Adjusting biaxial strain in the (001) plane to reach a target strain normal to the plane in Zr3HfO8 (P-4m2)

Calculations at the PET-OMat-S level in UPET are used here to find at which biaxial strain in the (001) plane the strain normal to the plane of Zr3HfO8 (P-4m2) equals 0.361 %, within 0.070 %. Runs are possible only at the following settings: -1.5, -0.75, +0.75 and +1.5 %.

Starting at −1.5 %, the calculation gives 0.712 %. Our value at this stage is too high, and a crystal that is stretched in a plane usually gets thinner across it. The next setting is therefore −0.75 %, with a result of 0.339 %. The search is complete after two runs, since the value meets the tolerance. Exactly 0.361 % would correspond to about −0.794 %, interpolated between the runs.